Among 9 crystals that contain nickel, a crystal is sought whose bulk modulus is 116 GPa ± 3 GPa. Candidates are calculated one by one with PET-OMat-S in UPET. Known volume per atom of the candidates (earlier calculations):

\begin{tabular}{lrr}
\hline
candidate & structure & volume per atom (Å³) \\
\hline
Ni3Cu2AgSn2 & Pmm2 & 14.4 \\
NiRu3Si8 & Pm-3m & 14.8 \\
Ti2AlNi2Sb & R3m & 16.5 \\
SrNi2O6 & P-31m & 12.6 \\
Fe4Co2NiPt & C2/m & 12.0 \\
AlGaNi2Cu2Ru2 & P4mm & 12.5 \\
AlIn3Co2Ni2 & I4mm & 14.6 \\
CoNi12PdPt2 & Fmm2 & 11.8 \\
Co3Ni2IrRu2 & Pmmm & 12.1 \\
\hline
\end{tabular}

The choice is guided by earlier results for crystals that contain nickel, in which a larger volume per atom was mostly accompanied by a lower bulk modulus.

Calculation begins with Fe4Co2NiPt, which gives 154 GPa. The value is above the target, which calls for a larger volume per atom. Ni3Cu2AgSn2, at 14.4 Å³, gives 125 GPa. From a straight line through the two latest results, the volume per atom sought is about 15.1 Å³, so NiRu3Si8, whose volume per atom of 14.8 Å³ is nearest among those remaining, is calculated next. It gives 160 GPa. For NiRu3Si8 the value departs from the target against the expected trend. Factors other than the volume per atom evidently contribute, and the search proceeds. Since the value lies above the target, Ti2AlNi2Sb is chosen for its larger volume per atom of 16.5 Å³. It yields 117 GPa. With this result the crystal matches the target of 116 GPa within the tolerance, and the search stops.